### Matching a target mean nearest-neighbour distance within crystals that contain palladium

The task is to find, among 12 crystals that contain palladium, one with a mean nearest-neighbour distance of 2.5769 Å within 0.0200 Å. Each candidate is calculated in turn with SevenNet-l3i5 in SevenNet 0.13.0.

The table gives the known mean atomic mass of the candidates:

```
candidate,mean atomic mass (u)
Pd3Ir (Cu3Au type),127.87
NiPdGe (P-62m),79.25
Co2NiPdSn4 (P-3m1),94.73
LiPd (CsCl type),56.68
Co2Ni2CuPd3 (Pmm2),77.26
MnInPd2 (Heusler),95.65
Co2NiPd3Si3 (Pm),64.45
LaPd2As2 (I4/mmm),100.32
ZrPdTe2S2 (P2/m),86.16
Co3Ni2Pd5 (P3m1),82.63
CoPd3 (Cu3Au type),94.55
CaPdO2 (P4/mmm),44.62
```

Guide for the choice: in earlier results for crystals that contain palladium, the mean nearest-neighbour distance is mostly larger where the mean atomic mass is higher.

Candidate one, Pd3Ir, has a mean nearest-neighbour distance of 2.7805 Å.

Above the target: a lower mean atomic mass is needed, and LaPd2As2, at 100.32 u, gives 2.7112 Å.

Drawing a straight line through the last two results gives a mean atomic mass of about 46.93 u for the target. Next, then, is CaPdO2 (44.62 u), with 2.1749 Å.

From the last two results, a linear estimate points to a mean atomic mass of about 86.37 u. Of the remaining crystals, ZrPdTe2S2, at 86.16 u, is nearest. It gives 2.6084 Å.

The straight line through the last two points meets the target at a mean atomic mass near 83.14 u. The candidate closest to this is Co3Ni2Pd5 (82.63 u): 2.5659 Å.

Match found. The search is complete after five runs.